For BiSbSeO2 (Cmmm), the biaxial strain in the (001) plane was sought at which the calculated volume per atom equals 17.654 Å³ within 0.030 Å³. All runs used r2SCAN in VASP 6.6.1. At -2.25, -1.5, -0.75 and 0 %, and at no other setting, runs could be performed.

The search begins at -1.5 %, where the result is 17.464 Å³. Given that stretching a crystal usually gives it more volume, and that the value so far is too low, the next setting is -0.75 %. It gives 17.662 Å³. With this value inside the tolerance, the search is complete.